Finding a suitable minimum direct gap among films with (11-20) faces that contain antimony

One by one, 8 films with (11-20) faces that contain antimony are calculated with LDA in SIESTA 5.4.2, with the goal of finding a minimum direct gap of 1.333 eV within 0.020 eV. As a starting point, the following table gives the mean nearest-neighbour distance of each candidate, taken from earlier calculations.

```
candidate	crystal structure	film	mean nearest-neighbour distance (Å)
ZnSiSb2(11-20)	P3m1	4.3 Å	2.511
InSb(11-20)	wurtzite	4.6 Å	2.765
ZnSnSb2(11-20)	R3m	4.4 Å	2.660
CaZn2Sb2(11-20)	P-3m1	8.8 Å	2.726
GaInBiSb(11-20)	R3m	4.5 Å	2.686
VGe2Sb(11-20)	R3m	3.6 Å	2.408
Al2Ga4Sb3As3(11-20)	–	8 Å, Sb at the surface	2.467
GaInSb2(11-20)	P3m1	6.7 Å	2.676
```

Earlier results for films with (11-20) faces that contain antimony show that those with a larger mean nearest-neighbour distance mostly have a larger minimum direct gap. This trend guides the choice among the candidates. For GaInSb2(11-20), the first candidate, the calculated minimum direct gap is 0.929 eV. That falls short of the target, which points to a larger mean nearest-neighbour distance. The next candidate is InSb(11-20) (2.765 Å), and it yields 1.336 eV. This crystal is therefore the one being looked for, and the search stops.